## Cu3AsS4 (P-43m) and share of S replaced by Se: a step-by-step search for a wanted volume per atom

Suppose we want the volume per atom of Cu3AsS4 (P-43m) to be 20.60 Å³, within 0.20 Å³. At which share of S replaced by Se does this happen? We find out through calculations with HSE12, run in the unnamed plane-wave code. Only 0, 25, 50, 75 and 100 % are available as settings for the runs, and any answer must be chosen from among them.

Our first calculation, at 25 %, yields 19.15 Å³.
That lies below the target, and one run alone cannot tell us the direction. A second run at 0 % gives 18.41 Å³.
The last two runs define a straight line that crosses the target at around 74 %. At 75 %, the closest setting to that, the result is 20.72 Å³.
This is close enough to 20.60 Å³ to count as a match, so no further runs are needed. In total we made three runs.